**Finding the share of As replaced by Ge that gives Bi3As5 (R3m) a target lattice parameter a**

The question here is at which share of As replaced by Ge the lattice parameter a of Bi3As5 (R3m) reaches 8.179 Å, within 0.006 Å. We answer it with PBE calculations in VASP. Runs can be done at 0, 5, 10 and 20 %, but not at any setting in between or beyond.

The first run, at 10 %, gives 8.231 Å. We are above the target, and with only one run we cannot say which way to go. Trying 5 % gives 8.246 Å. Going this way did not help, so we try the other side at 20 % and get 8.175 Å. That meets the target of 8.179 Å. The search is complete after three runs. For exactly 8.179 Å, interpolation between the runs gives a setting of about 19.29 %.